## Search among crystals that contain lithium for a target minimum direct gap

Starting from 9 crystals that contain lithium, candidates were calculated one by one with r2SCAN in VASP to find one with a minimum direct gap of 1.2 eV, within 0.1 eV.

Earlier calculations had already given the formation energy for every candidate, as shown in the following table.

```
candidate  structure  formation energy (eV/atom)
Li3PO4          Pnma                       -2.65
Li2AgSb         Cmcm                       -0.47
Li3Bi          Fm-3m                       -0.65
Li2TiO3         C2/c                       -2.93
LiCu7O4         C2/m                       -0.69
Li2TiWO6      P4/mmm                       -2.56
Li2GaInS4        I-4                       -1.18
LiNbN2          R-3m                       -1.16
Li2HfTeO6         R3                       -2.42
```

Candidates were chosen using a trend seen in earlier results for crystals that contain lithium, where a higher formation energy mostly came with a smaller minimum direct gap.

The search began with Li3PO4, whose minimum direct gap came out as 6.8 eV. Being too high, this pointed to a crystal with a higher formation energy. The choice was Li2AgSb, with -0.47 eV/atom, and it gave 0.5 eV. A linear estimate from the last two results placed the target near a formation energy of -0.71 eV/atom. The closest remaining candidate was LiCu7O4, at -0.69 eV/atom, which gave 1.1 eV. The search ended here, since this crystal was the one being looked for.